Strain along [11-20] under uniaxial stress as a handle on the transverse strain of Ti (hcp)

Which strain along [11-20] under uniaxial stress gives Ti (hcp) a transverse strain of -0.22 %, within 0.03 %? Calculations with AM05 in VASP will tell us. Our options for the calculation are -1, -0.5, +0.5 and +1 %. Any answer has to be one of these.

Our first run is at -0.5 %, and it returns 0.15 %. So far the result is too high. We know that a crystal that is stretched in one direction usually shrinks across it. That points us to +1 %, which comes out at -0.31 %. A straight line through the last two runs hits the target at about +0.71 %. The nearest available setting is +0.5 %, and there we get -0.15 %. That leaves us with no match. The neighbours +0.5 % and +1 % straddle -0.22 % without either meeting the tolerance. Closest is +0.5 %, with -0.15 %. If we just draw a straight line between their results, it reaches -0.22 % around +0.72 %.

All the runs just described are collected below, in the order they were carried out.

| strain (%) | transverse strain (%) |
|---|---|
| -0.5 | 0.15 |
| 1 | -0.31 |
| 0.5 | -0.15 |